At what strain along [0001] under uniaxial stress does the band gap of Sc2GaIn2N5 (R3m) reach 0.81 eV, to within 0.01 eV? Calculations with PBEsol in the unnamed plane-wave code answer the question. Only certain settings are open to the calculations here, namely 0, +1, +2 and +3 %.

We begin at 0 %, which yields 0.95 eV. The search began at an extreme setting, and the result came out too high. That leaves settings on one side only. Trying +1 % next gives 0.88 eV. The linear estimate from the two latest runs is about +2.0 %. Running at +2 %, the nearest possible setting, gives 0.81 eV. This falls within the tolerance of the target, and the search ends after three runs.

Below, the runs are listed one by one, in the same order as they were performed.

```
strain (%),band gap (eV)
0,0.95
1,0.88
2,0.81
```